Here we want to know what pressure brings the Fermi velocity of MnNiSb (half-Heusler) to 7.982 ×10⁵ m/s, within a tolerance of 0.050 ×10⁵ m/s. Each step is a calculation with PBEsol using FLEUR. You cannot pick any value you like here. Runs are possible at 0, 5, 10, 15 and 20 GPa, and at no other settings.

Starting at 0 GPa, the result is 8.119 ×10⁵ m/s. At this point the search has one direction open: the first run used an end setting and its value was too high. So 5 GPa is next, and it gives 8.004 ×10⁵ m/s. That is within the tolerance of the target, so the search is finished.